Using PET-MAD-S 1.6 in UPET 0.3.1, we search for the biaxial strain in the (001) plane at which the volume per atom of NbC (rock salt) equals 11.70 Å³ within 0.02 Å³. The available settings are limited to 0, +0.8, +1.6 and +2.4 %.

The first run, at 0 %, gives 11.40 Å³. The value so far is too low. Since stretching a crystal usually gives it more volume, the next run used +1.6 %, which gave 11.70 Å³. This is within tolerance of the target, so the search ends.